Which of 12 films with (11-20) faces has an ionisation energy of 2.34 eV, within 0.08 eV? The ionisation energy is calculated for one candidate at a time with PBEsol+D3(BJ) in SIESTA 5.4.2. Before the search starts, the band gap of the candidates is already available from earlier calculations. The values are collected here.

```
candidate        crystal structure   film  band gap (eV)
Zn2AsBr(11-20)                 R3m  8.1 Å           1.36
CdZnS2(11-20)                 P3m1  5.9 Å           2.53
MgHgS2(11-20)                  R3m  4.1 Å           2.58
LaAgF4(11-20)                 R-3m  6.2 Å           2.82
ZnCdSe2(11-20)                 R3m  4.1 Å           2.36
In2S3(11-20)                  R-3c  6.6 Å           0.78
RbLaF4(11-20)                 R-3m  4.2 Å           6.41
Zn3Cd2S5(11-20)                R3m  7.8 Å           2.45
Cd2HgS3(11-20)                P3m1  4.1 Å           2.02
MgZnO2(11-20)                 P3m1  4.9 Å           2.36
KBiS2(11-20)                  R-3m  4.2 Å           2.29
Sr2IN(11-20)                  R-3m  5.9 Å           0.47
```

Among films with (11-20) faces, a larger band gap has mostly gone together with a higher ionisation energy in earlier results. The search uses this as a guide. The first run is for RbLaF4(11-20) and gives 7.03 eV. The value is too high, so the search turns to a smaller band gap: In2S3(11-20), at 0.78 eV, gives 6.01 eV. Because the last result exceeds the target, Sr2IN(11-20) is taken next for its smaller band gap of 0.47 eV. Its result is 2.30 eV. The deviation is within the tolerance. The crystal sought has therefore been found after three runs.